### Minimum direct gap of AlInAs2 (P3m1) as a function of strain along [0001] under uniaxial stress

At which strain along [0001] under uniaxial stress does the minimum direct gap of AlInAs2 (P3m1) reach 0.31 eV, within 0.02 eV? We answer this with optB88-vdW calculations in SIESTA 5.4.2. Structures come from an earlier relaxation with PBEsol. Settings available for runs: 0, +1.2, +2.4 and +3.6 %. Intermediate values are not covered.

At +3.6 %, the calculation gives 0.18 eV. Since the first run already sat at the end of the range and fell short of the target, only settings on one side are left. Next is +1.2 %: 0.43 eV. The last two runs, joined by a straight line, point to about +2.4 %. The closest setting we can use is +2.4 %, giving 0.31 eV. This meets the target of 0.31 eV within tolerance, and the search ends after three runs in total.